For Al5Ga3Sb8 (Cm), I need the share of Sb replaced by As that brings the formation energy to -0.461 eV/atom, within 0.020 eV/atom. The runs use r2SCAN in VASP. I can only run the calculation at 0, 12.5, 62.5, 75 and 100 %.

I begin with 0 % and get -0.244 eV/atom. Since the first run sat at an extreme setting and gave too high a value, only one direction is left to search. The next run used 62.5 %. It gave -0.405 eV/atom. A linear estimate gives about 84 %. I take 75 %, the nearest setting, and get -0.465 eV/atom. This result is within the tolerance, so no further runs are needed.

Below are all runs, in the order in which I ran them.

```json
[
  {"share replaced (%)": 0, "formation energy (eV/atom)": -0.244},
  {"share replaced (%)": 62.5, "formation energy (eV/atom)": -0.405},
  {"share replaced (%)": 75, "formation energy (eV/atom)": -0.465}
]
```